## Finding a crystal of the required minimum direct gap among crystals of space group Imm2

We are looking for a crystal with a minimum direct gap of 0.586 eV, give or take 0.100 eV, among 12 crystals of space group Imm2. Each candidate is calculated in turn with LDA, using GPAW. The geometries used here come from an earlier relaxation with r2SCAN. For guidance, the known mean atomic mass of each candidate:

| candidate | mean atomic mass (u) |
|---|---|
| AlGa2AsP2 | 50.5 |
| Zn2HgSe2S | 86.9 |
| SiGeO4 | 27.5 |
| Al2GaP2N | 33.3 |
| Al2InSb3 | 89.0 |
| Si2SnPbO8 | 42.5 |
| Hg2SiH2O5 | 51.1 |
| BaSrHf2O6 | 67.8 |
| Mg2Zn3O5 | 32.5 |
| AlIn2SbP2 | 73.4 |
| Ga2S3 | 47.1 |
| Li2GeSe3 | 53.9 |

Previous results suggest that, for crystals of space group Imm2, the minimum direct gap is mostly smaller where the mean atomic mass is higher. Candidates are picked with this in mind.

First up is Al2GaP2N, which gives 0.783 eV. That is too high, so a crystal with a higher mean atomic mass is next: Si2SnPbO8, whose mean atomic mass is 42.5 u. It gives 1.298 eV. With Si2SnPbO8 the value moved away from the target rather than towards it, which shows that mean atomic mass is not the whole story. The search continues. As the result is above the target, the next candidate should have a higher mean atomic mass. Li2GeSe3, at 53.9 u, comes out at 0.580 eV. This is the crystal we were looking for, so the search stops here.